## Matching a target density of states near the Fermi level of Y2NiRu3 (R-3m) through adjustment of the biaxial strain in the (11-20) plane

This section seeks the biaxial strain in the (11-20) plane for which Y2NiRu3 (R-3m) attains a density of states near the Fermi level of 0.728 states/eV per atom, allowing a deviation of 0.005 states/eV per atom. The density of states near the Fermi level is calculated with PBEsol using VASP. Runs were possible at 0, +1, +2 and +3 % only, and the discussion below is confined to these settings.

The search begins at 0 %, where the result is 0.711 states/eV per atom.
An extreme setting was chosen for the first run, and the result falls short of the target. Consequently the search is confined to one side of the range. The next run, at +1 %, returns 0.730 states/eV per atom.
With this result, the target of 0.728 states/eV per atom is met within the tolerance, and the search concludes after two runs.